At which biaxial strain in the (001) plane does the minimum direct gap of AlAs (zinc blende) reach 1.51 eV, within 0.01 eV? Calculations with PBE in Quantum ESPRESSO answer this. The accessible settings are limited to -1.5, -0.75, 0, +0.75 and +1.5 %.

The first run, at 0 %, gives 1.73 eV.

The result exceeds the target, and one run cannot show the way, so a run at -0.75 % follows. It yields 1.77 eV.

Since the last step led away from the target, the search turns to +0.75 %, giving 1.63 eV.

A linear estimate from the last two runs puts the target near +2.04 %. The closest setting available is +1.5 %, which gives 1.52 eV.

The result is within the tolerance, so the search stops here, after four runs.